Lattice parameter a of PtBi2 (Pa-3) as a function of share of Bi replaced by Sb

For PtBi2 (Pa-3), which share of Bi replaced by Sb gives a lattice parameter a of 6.6211 Å, within 0.0100 Å? Each run is a PBE calculation in the unnamed plane-wave code. Runs can be made only at 0, 12.5, 62.5, 87.5 and 100 %. Settings in between cannot be run.

The search begins at 100 %, with a result of 6.5528 Å. A value that is too low at an end setting leaves one direction open. The search takes that direction. 87.5 % gives 6.5885 Å. The value moved toward the target but did not reach it. A run further on, at 62.5 %, gives 6.6587 Å. The search ends without a match. The target 6.6211 Å falls between the results for 62.5 % and 87.5 %, two neighbouring settings. Neither lies within the tolerance. 87.5 % comes closest, at 6.5885 Å. Linear interpolation puts the target near 76 %.